The aim is to find, among 14 sheets that contain tellurium, one with a minimum direct gap of 0.91 eV (tolerance 0.05 eV). Each candidate is calculated in turn with LDA in SIESTA 5.4.2. The mean nearest-neighbour distance of each candidate is known from earlier calculations and listed below.

<table>
<tr><th>candidate</th><th>form</th><th>mean nearest-neighbour distance (Å)</th></tr>
<tr><td>Sc2Te3</td><td>3 layers</td><td>2.83</td></tr>
<tr><td>ScInTe3</td><td>single layer</td><td>2.85</td></tr>
<tr><td>SnSb2Te4</td><td>2 layers</td><td>3.04</td></tr>
<tr><td>Sc2Te2Se</td><td>single layer</td><td>2.74</td></tr>
<tr><td>InBiTe3</td><td>single layer</td><td>2.98</td></tr>
<tr><td>W2TeSe3</td><td>single layer</td><td>2.57</td></tr>
<tr><td>Ga3In3Te2Se4</td><td>single layer</td><td>2.54</td></tr>
<tr><td>ScSbTe2Se</td><td>single layer</td><td>2.86</td></tr>
<tr><td>Zr3TeSeS4</td><td>single layer</td><td>2.58</td></tr>
<tr><td>SnBi2Te4</td><td>single layer</td><td>3.08</td></tr>
<tr><td>BaIn2Te4</td><td>single layer</td><td>3.03</td></tr>
<tr><td>Bi2Te2Se</td><td>3 layers</td><td>3.05</td></tr>
<tr><td>GeSnBi4Te8</td><td>single layer</td><td>3.03</td></tr>
<tr><td>Sb2TeSeS</td><td>2 layers</td><td>2.86</td></tr>
</table>

The choice is guided by earlier results for sheets that contain tellurium: where the mean nearest-neighbour distance is larger, the minimum direct gap is mostly smaller.

First up is Sb2TeSeS: 0.41 eV. Below the target, hence W2TeSe3 next, whose mean nearest-neighbour distance of 2.57 Å is smaller. Result: 1.53 eV. A linear estimate from the last two results points to a mean nearest-neighbour distance near 2.73 Å, so we take Sc2Te2Se (2.74 Å), the nearest remaining, and get 1.00 eV. A straight line through the last two results puts the target at a mean nearest-neighbour distance of about 2.77 Å. Closest among those left is Sc2Te3 (2.83 Å), which gives 0.89 eV. The result is within tolerance, so this is the crystal sought, and the search ends after four runs.